### Finding the biaxial strain in the (11-20) plane that gives Cd4Hg2Se5S (P3m1) a chosen volume per atom

Which biaxial strain in the (11-20) plane gives Cd4Hg2Se5S (P3m1) a volume per atom of 29.594 Å³, within 0.030 Å³? We find out by calculation with PBE in GPAW 26.7.0. Runs are available only at -0.8, 0, +0.8 and +1.6 %.

The first run, at +1.6 %, gives 29.821 Å³. So far the value is too high. We know that stretching a crystal usually gives it more volume. The search therefore moves to +0.8 %. The result is 29.588 Å³. The result is close enough to 29.594 Å³. The search is complete after two runs.